We want to find, among 16 crystals of space group R3m, one with a volume per atom of 24.96 Å³ (within 0.80 Å³). Each candidate is calculated in turn using CHGNet 0.3.0 in the chgnet package. For each candidate, the known mean atomic mass is given in the following table.

```
candidate,mean atomic mass (u)
In2SbP,95.6
Ga2PN,46.1
SrTiO3,36.7
TiZnNi3SiO8,31.8
In5As2P2N,80.0
In4AsP3,78.4
In2O3,55.5
Si4Ge,37.0
Si2GeC,35.2
CsLaNF,76.2
Sc2O3,27.6
ScGaN2,35.7
Zn2Cd3Hg2Te7,125.9
InCuO3,45.3
CoPtSeO,87.2
ZnHgSeS,94.3
```

To choose the next candidate, it helps that for crystals of space group R3m a higher mean atomic mass has mostly gone with a larger volume per atom in earlier results.

The first candidate, In2O3, gives 14.07 Å³. This is too low. Going to a higher mean atomic mass leads to In2SbP, at 95.6 u, which gives 30.68 Å³. Fitting a straight line to the last two results suggests a mean atomic mass of about 81.8 u. Among the remaining candidates, In5As2P2N (80.0 u) is nearest, and it gives 25.06 Å³. This crystal matches the target within tolerance, which ends the search.